**The pressure at which LaCrAsO (P4/nmm) reaches a target lattice parameter a**

We look for the pressure at which the lattice parameter a of LaCrAsO (P4/nmm) reaches 4.002 Å within 0.003 Å, and answer this with PBEsol calculations in Quantum ESPRESSO. The available settings are 0, 1.5, 3, 4.5 and 6 GPa, and no others.

Our first run uses 0 GPa and returns 4.064 Å. The value so far is too high. Since pressure usually shortens the lattice parameters, the next run moves to 1.5 GPa, which gives 4.048 Å.

The last two runs, joined by a straight line, point to about 5.8 GPa. At 6 GPa, the nearest available setting, the result is 4.001 Å. The result meets the target within the tolerance, and the search stops after three runs.